Here we search for the pressure that gives ScZnInO4 (R3m) a band gap of 1.930 eV, within 0.020 eV. Each run is a calculation with PBEsol in Quantum ESPRESSO. The available settings are 0, 2, 4 and 8 GPa, and runs can only be done at these values.

We start at 0 GPa and get 1.798 eV. Here is what we know so far: the first run used the end of the range, and its value is too low. The remaining settings all lie on one side of it. Trying 4 GPa next, we get 1.885 eV. A straight line through the last two runs reaches the target at about 6.1 GPa. The nearest setting available is 8 GPa, and it gives 1.966 eV. The settings 4 GPa and 8 GPa are neighbours, and the target of 1.930 eV lies between their results, but neither result is within the tolerance. The closest is 8 GPa, with 1.966 eV. A straight line between the two results reaches the target at about 6.2 GPa.